## Tuning the band gap of BaGaGeH (P3m1) by biaxial strain in the (11-20) plane

To pin down the biaxial strain in the (11-20) plane at which BaGaGeH (P3m1) had a band gap of 0.177 eV, within 0.020 eV, a series of r2SCAN runs was made in GPAW. Only a fixed set of settings was available for the simulations: 0, +1.5, +3 and +4.5 %.

At 0 %, the starting point, the result was 0.495 eV. The first run had used the setting at one end of the range, and its value came out too high. That left only settings on one side, so the next run used +1.5 %, which gave 0.357 eV. A straight line through the last two runs reached the target at about +3.5 %. The nearest available setting was +3 %, which gave 0.183 eV. That was close enough to 0.177 eV, and the search ended after three runs.